For LaYAlGaO6 (R3), the question is which biaxial strain in the (0001) plane yields a band gap of 4.817 eV, within 0.008 eV. The answer is sought through PBE calculations performed with VASP. Only the settings -3, -1.5, 0, +1.5 and +3 % are accessible to the calculations.

At 0 %, the initial calculation yields 4.522 eV.

This is too low. As a single run does not show which direction to take, a second run is made at -1.5 %. It gives 4.801 eV.

Because the previous step fell short, the search proceeds further, to -3 %. The value obtained is 4.821 eV.

The value is sufficiently close to the target of 4.817 eV, and the search is complete after three runs.